To establish the isotropic strain at which the pressure of SiO2 (rutile) equaled 4.8 GPa to within 1.0 GPa, a series of PBE calculations was run in the unnamed code. Only the settings -0.91, -0.62, +0.92 and +1.9 % were available for the calculations.

We started at -0.91 % and obtained 8.1 GPa. The result was too high, so the next setting was taken on the side indicated by the relation that compressing the lattice raises the pressure. -0.62 % was then calculated, giving 5.4 GPa. This met the target of 4.8 GPa within the tolerance, completing the search after two runs.